## Finding the strain along [1-100] under uniaxial stress at which Zn8Se3S5 (P3m1) reaches a given uniaxial stress

The question is at which strain along [1-100] under uniaxial stress the uniaxial stress of Zn8Se3S5 (P3m1) reaches 0.773 GPa, within 0.200 GPa. I answered it with PET-OMat-S calculations in UPET. Settings other than -2, -1, +1 and +2 % cannot be run.

The first setting is +2 %. The result is 1.671 GPa. The value so far is too high. Since more stretching needs more tensile stress, the next run was +1 %, which gave 0.845 GPa. This lies within the tolerance of the target, which ends the search.